### Crystals of space group P3m1 that contain germanium screened for a target density of states near the Fermi level

We search 9 crystals of space group P3m1 that contain germanium for a density of states near the Fermi level of 0.44 states/eV per atom, within 0.01 states/eV per atom. Each candidate needs its own calculation. These use SCAN in VASP 6.6.1. The atomic positions and cells had already been relaxed with r2SCAN.

We already have the mean atomic mass of each candidate. The table shows these values.

| candidate | mean atomic mass (u) |
|---|---|
| Pd3Pt2Ge2Sn3 | 121 |
| Ni3Pt2Si3Ge2 | 80 |
| Si3GeC2 | 30 |
| Si4GeSnC4 | 35 |
| GeSn3C2 | 75 |
| MgAl2GeC | 33 |
| Ge2Sn5C3 | 77 |
| GePb3C2 | 120 |
| Si5Ge2C3 | 32 |

The choice is guided by earlier results for crystals of space group P3m1 that contain germanium. In those, the mean atomic mass and the density of states near the Fermi level mostly increase together. A higher mean atomic mass therefore points to a higher density of states near the Fermi level. Si3GeC2 is calculated first. Its density of states near the Fermi level is 0.16 states/eV per atom. The result is below the target. The next candidate should have a higher mean atomic mass. We take GePb3C2, whose mean atomic mass is 120 u. It gives 0.20 states/eV per atom. We are below the target. Next is Pd3Pt2Ge2Sn3, with a higher mean atomic mass of 121 u. Its result is 0.45 states/eV per atom. This crystal meets the tolerance. The search ends after three runs.